# Tuning the density of PbTiO3 (cubic perovskite) by pressure

The aim was to find the pressure at which the density of PbTiO3 (cubic perovskite) came to 8.462 g/cm³, within 0.020 g/cm³. The runs used MACE-MPA-0+D3(BJ) in MACE. Only a fixed set of settings was available for the simulations: 0, 2.5, 5, 7.5 and 10 GPa.

The first run, at 0 GPa, gave 8.168 g/cm³.

With the current value too low, the search drew on a basic fact: pressure raises the density. Following it, the next run was made at 5 GPa and gave 8.378 g/cm³.

Drawing a straight line through the two latest results suggested about 7.0 GPa. The nearest setting, 7.5 GPa, gave 8.476 g/cm³.

That was close enough to 8.462 g/cm³, and the search ended after three runs.